We have 17 crystals that contain sulfur and want one whose density is 4.562 g/cm³, plus or minus 0.200 g/cm³. One candidate at a time, we calculate it with r2SCAN in the unnamed code.

For each candidate the mean atomic mass is already available, as listed below.

```
candidate,mean atomic mass (u)
LaZnSbS (P4/nmm),89.53
Rh3Pb2S2 (R-3m),112.46
SrCu2SiS4 (I-42m),46.38
Nb2CS (P6_3/mmc),57.47
GeBiSbS4 (I-4m2),75.94
Mg2InAgS4 (I-42m),49.94
ZnGaSbS (R3m),72.23
In2Cu2Se3S (C2),78.21
Hg2PbSe2S (P-3m1),133.06
LuScS2 (P4/mmm),71.01
Ba2PbBiS6 (C2/m),88.32
Zn7CdS8 (P3m1),51.66
Cd3TeS2 (P-3m1),88.16
CsLaS2 (R-3m),83.98
Li2S (Pn-3m),15.31
ZnCd3S4 (I-42m),66.36
Zn5HgSe2S4 (P3m1),67.81
```

Earlier results for crystals that contain sulfur show that those with a higher mean atomic mass mostly have a higher density. That gives us a way to choose the next candidate.

1. We start with Cd3TeS2, and its density comes out at 6.431 g/cm³.
2. The result is above the target, so we pick a crystal with a lower mean atomic mass, namely ZnCd3S4 at 66.36 u, and get 4.633 g/cm³.

That is within the tolerance, so this crystal is the one we were looking for, found after two runs.